## Finding the thickness of a film with (11-20) faces that gives MoB2 (P6/mmm) the wanted surface energy

At which thickness of a film with (11-20) faces does the surface energy of MoB2 (P6/mmm) reach 1.26 J/m², within 0.01 J/m²? I answer this question with SevenNet-0 calculations in SevenNet. For this question, I am limited to 6, 7.5, 9.1 and 10.6 Å.

The first run, at 9.1 Å, gives 1.13 J/m². The value so far is too low, but I do not yet know which way to go. A second run at 7.5 Å gives 1.21 J/m². The change was in the right direction, though not large enough. A run further on, at 6 Å, yields 1.26 J/m². That is close enough to the target of 1.26 J/m², and I stop after three runs.